### Effect of biaxial strain in the (0001) plane on the volume per atom of CrCuS2 (R3m)

At which biaxial strain in the (0001) plane does the volume per atom of CrCuS2 (R3m) reach 16.460 Å³, within 0.040 Å³? Calculations with PET-OMat-S in UPET answer this. The data set covers 0, +1, +2 and +3 % and no other settings.

Run 1 is at +2 %. The result is 16.923 Å³. Because stretching a crystal usually gives it more volume, a value that is too high calls for a move to +1 %. The run with +1 % gives 16.686 Å³.

The last two runs give a linear estimate of about 0.0 %. The next run is at 0 %, the nearest available setting. It gives 16.446 Å³. The result is within the tolerance, so no further run is needed.